This section traces a search for the biaxial strain in the (0001) plane at which the mean nearest-neighbour distance of MgCr6Al2GaAs3 (P-6m2) equals 2.562 Å, within 0.001 Å, based on PBE calculations performed in VASP. Calculations are available only at the following settings: -1, -0.5, 0, +0.5 and +1 %.

The first run, at +1 %, gives 2.566 Å. The current value is too high, and the physics offers a clear guide here: stretching a crystal usually moves its atoms apart. Following this, the search turns to 0 %, where the value is 2.553 Å.

From a linear estimate based on the last two runs, the target should lie near +0.69 %. A run at the nearest available setting, +0.5 %, gives 2.559 Å. Between the adjacent settings +0.5 % and +1 %, the results enclose the target of 2.562 Å, but each lies outside the tolerance, so no setting qualifies. The closest result, 2.559 Å, comes from +0.5 %. A linear estimate puts the crossing at about +0.71 %.